### Crystals of space group Pmm2: search by Young's modulus

The goal is to find, among 10 crystals of space group Pmm2, one with a Young's modulus of 81.44 GPa ± 3.00 GPa. Each candidate is calculated with PBE in SIESTA 5.4.2. Previous calculations provide the formation energy of every candidate, as listed below.

```
candidate	formation energy (eV/atom)
AlInSbP	-0.2273
LuZrHf2	0.0305
InBAsP	0.1124
SrCdPCl	-1.1299
CaCdPCl	-1.1273
Cu3SbP	0.1710
Zn2Hg2Te3S	-0.3568
NaZn2TlF6	-2.4042
LaZrHf2	0.2121
RbLaSeO	-2.0879
```

Previous results for crystals of space group Pmm2 show formation energy and Young's modulus rising together in most cases, with a higher formation energy usually paired with a higher Young's modulus. This guides the selection.

For NaZn2TlF6, the first candidate, the calculated Young's modulus is 74.63 GPa. The result is below the target. We move to a higher formation energy and try RbLaSeO (−2.0879 eV/atom), which gives 30.81 GPa. Contrary to the rule of thumb, RbLaSeO moved the result away from the target. The formation energy alone does not decide. Since the value is too low, we choose Zn2Hg2Te3S, whose formation energy is higher at −0.3568 eV/atom. The result is 51.88 GPa. That is too low, so a crystal with a higher formation energy comes next: LaZrHf2, with a formation energy of 0.2121 eV/atom. It gives 80.60 GPa. This crystal matches the target of 81.44 GPa, and the search ends after four runs.